Finding the share of Ti replaced by Hf that gives TiB2 (P6/mmm) the wanted density

The question here is at which share of Ti replaced by Hf the density of TiB2 (P6/mmm) reaches 4.777 g/cm³, within 0.300 g/cm³. We answer it with PET-OMAD-S calculations in UPET. The available settings are 0, 25, 50, 75 and 100 %, and no others can be run.

The first run, at 100 %, gives 11.352 g/cm³.
The first run already used the setting at one end of the range, and the result came out too high. That leaves only the settings on one side, so the next run uses 50 %, which gives 8.187 g/cm³.
Going further in the same direction, the run at 25 % gives 6.455 g/cm³.
The last two runs, joined by a straight line, point to about 1 %. So we take 0 %, the closest available setting, which gives 4.593 g/cm³.
With that, the result is inside the tolerance and no further runs are needed.